We run VASP with r2SCAN at several values of the share of Se replaced by Te until the band gap of Mo4Se3S5 (Pm) lies within 0.020 eV of 0.316 eV. The crystal structures stem from an earlier relaxation with PBE+D3(BJ). We restrict the calculations to the settings 0, 33.3, 66.7 and 100 %, since the setup admits no others.

We begin with a run at 33.3 %. It gives 0.573 eV. The result exceeds the target. We test 66.7 % to learn which way the value moves and get 0.421 eV. A straight line through the last two runs reaches the target at about 90 %. The nearest available setting is 100 %, and it gives 0.305 eV. With this result inside the tolerance around the target of 0.316 eV, the search concludes after three runs.

Below we list the runs described so far, one row per run, in order of execution.

| share replaced (%) | band gap (eV) |
|---|---|
| 33.3 | 0.573 |
| 66.7 | 0.421 |
| 100 | 0.305 |